# Identifying a crystal with a given band gap on the k-point mesh among crystals that contain magnesium

For 12 crystals that contain magnesium, the band gap on the k-point mesh is computed candidate by candidate with PBE+U in VASP until one reaches 4.47 eV within 0.10 eV. A gap below 0.1 eV counts as zero. Previously calculated formation energies for all candidates are as follows.

```
candidate     structure  formation energy (eV/atom)
Mg4Fe2O7           Cmce                       -2.33
Li2MgMnF7          Ima2                       -3.20
Mg4Co6O13          Fmm2                       -1.78
Eu4MgNi           F-43m                       -0.07
K2MgFeF6           Cmmm                       -3.19
Sr2Mg2MnF10        C2/m                       -3.77
Mg4V6O13             C2                       -2.52
Mg2CrAsO6          Cmcm                       -2.28
Ca2Mg2Fe6O13         Pm                       -2.04
MgV2O5             Cmcm                       -2.64
MgMn2Co2O8         Imm2                       -1.84
MgMn7Cr4O16          C2                       -2.26
```

Previous results for crystals that contain magnesium establish a tendency for the band gap on the k-point mesh to be smaller where the formation energy is higher. The search makes use of this. The search starts with K2MgFeF6: 3.59 eV. The last value lies below the target. Moving to a lower formation energy, Sr2Mg2MnF10 (-3.77 eV/atom) is calculated, and 4.48 eV is obtained. This is the crystal that was sought, and the search ends.